We searched 14 crystals with the cubic Laves structure for a lattice parameter a of 7.18 Å within 0.09 Å, running PBE in GPAW 26.7.0 on one candidate at a time.

The known mean atomic mass of all candidates is given below.

```json
[
  {"candidate": "LaPt2", "mean atomic mass (u)": 176.36},
  {"candidate": "ZrZn2", "mean atomic mass (u)": 73.99},
  {"candidate": "ZrNi2", "mean atomic mass (u)": 69.54},
  {"candidate": "YNi2", "mean atomic mass (u)": 68.76},
  {"candidate": "ZrCo2", "mean atomic mass (u)": 69.70},
  {"candidate": "CsHg2", "mean atomic mass (u)": 178.03},
  {"candidate": "In2Pb", "mean atomic mass (u)": 145.61},
  {"candidate": "ScAl2", "mean atomic mass (u)": 32.97},
  {"candidate": "TaBe2", "mean atomic mass (u)": 66.32},
  {"candidate": "SrZn2", "mean atomic mass (u)": 72.79},
  {"candidate": "ZrCd2", "mean atomic mass (u)": 105.35},
  {"candidate": "NbCo2", "mean atomic mass (u)": 70.26},
  {"candidate": "NaPt2", "mean atomic mass (u)": 137.72},
  {"candidate": "CaIr2", "mean atomic mass (u)": 141.51}
]
```

Earlier results for crystals with the cubic Laves structure showed that those with a higher mean atomic mass mostly had a larger lattice parameter a, and this guided the choice. The lattice parameter a of LaPt2, the first candidate, was 7.87 Å. This was too high, so the next candidate had a lower mean atomic mass: CaIr2, at 141.51 u. It gave 7.58 Å. A straight line through the last two results put the target at a mean atomic mass of about 93.44 u. Of those left, ZrCd2 came nearest, at 105.35 u, and gave 8.00 Å. The step to ZrCd2 led away from the target, against expectation, so the mean atomic mass did not tell the whole story. The search continued. Since the result was too high, we chose TaBe2, with a lower mean atomic mass of 66.32 u. It gave 6.53 Å. A linear estimate from the last two results gave a mean atomic mass of about 83.58 u. The closest remaining candidate was ZrZn2 (73.99 u), which gave 7.38 Å. To bring the value down, we picked YNi2, with a lower mean atomic mass of 68.76 u, and obtained 7.18 Å. This crystal was the one sought, which ended the search.